## Finding the biaxial strain in the (0001) plane that gives MoS2 (R3m) a chosen in-plane stress

Here the task is to find the biaxial strain in the (0001) plane that brings the in-plane stress of MoS2 (R3m) to 2.0 GPa, with a tolerance of 0.4 GPa. The runs are done with SevenNet-l3i5+D3(BJ) in SevenNet 0.13.0. Keep in mind that the only settings I am able to compute are -1.5, -0.75, +0.75 and +1.5 %.

At -1.5 % I obtain -4.4 GPa. I have a value that is too low. Because more stretching needs more tensile stress, the next setting to try is -0.75 %, and it yields -2.1 GPa. A straight line through the last two runs reaches the target at about +0.59 %. The nearest setting available is +0.75 %, which gives 2.0 GPa. That meets the target 2.0 GPa within the tolerance, and I stop.